## Locating a wanted formation energy among crystals that contain sodium

Here the question is which of 9 crystals that contain sodium reaches a formation energy of -0.49 eV/atom, within 0.08 eV/atom. We answer it by calculating one candidate after another with SevenNet-l3i5 in SevenNet 0.13.0.

Previous calculations fix the volume per atom of every candidate. The table below gathers these results.

```
candidate             volume per atom (Å³)
NaRePb2O6 (Fm-3m)                   14.063
Na2Sn2O5 (P4/mmm)                   14.203
Na3Bi (P6_3/mmc)                    31.765
Na6CS (P-6m2)                       21.253
Na2Ca6BiSbO12 (R-3)                 13.938
NaEuTl2 (P4/mmm)                    29.881
NaTaP2 (R-3m)                       19.210
BaNaLaTeO6 (F-43m)                  14.162
Na2SrTa2Te7 (I4/mmm)                34.851
```

Earlier results for crystals that contain sodium show that those with a larger volume per atom mostly have a higher formation energy, and this guides the choice of the next candidate.

First in line is NaRePb2O6, with a calculated formation energy of -1.39 eV/atom.

Since the value is too low, the search moves to Na6CS, whose volume per atom is larger at 21.253 Å³. Its result is 0.06 eV/atom.

A linear estimate calls for a volume per atom of about 18.526 Å³. The nearest candidate still untried is NaTaP2, at 19.210 Å³, and its result is -0.56 eV/atom.

This crystal is the one the search looks for, so the search ends.